# Which of the crystals that contain sulfur has the effective electron mass we want?

The question is which of 14 crystals that contain sulfur has an effective electron mass of 0.347 mₑ, to within 0.020 mₑ. To answer it, we calculate the effective electron mass candidate by candidate, using PBE+D3(BJ) in GPAW. Keep in mind that the structures were first relaxed with PBE, and only then were the values calculated with another method. Before we start, it helps to look at the minimum direct gap of each candidate. These values come from earlier calculations:

| candidate | minimum direct gap (eV) |
|---|---|
| Li3PS4 (I-42m) | 2.789 |
| Cd3HgS4 (P3m1) | 0.562 |
| Cd6TeSe2S3 (P31m) | 0.499 |
| Na2SO (P31m) | 1.552 |
| MgZnCdS3 (P3m1) | 1.689 |
| Zn3HgS4 (P3m1) | 0.834 |
| NaS (P-62m) | 1.675 |
| AlGaS3 (R-3) | 1.529 |
| MgZn2SeS2 (I-4m2) | 1.884 |
| AlGaIn2S6 (R3) | 0.842 |
| Mg3HgS4 (P3m1) | 1.338 |
| Be3HgS4 (P3m1) | 1.065 |
| Lu2ZnS4 (spinel) | 0.698 |
| Cd2SeSO8 (Amm2) | 2.289 |

Earlier results for crystals that contain sulfur show that those with a larger minimum direct gap mostly have a larger effective electron mass. We use this to guide our choice. We begin with Lu2ZnS4, and the result is 0.211 mₑ. Since the result is too low, the next candidate should have a larger minimum direct gap. We take Be3HgS4 (1.065 eV) and get 0.349 mₑ. This crystal meets the target of 0.347 mₑ, so no more candidates need to be checked. In total the search took two runs.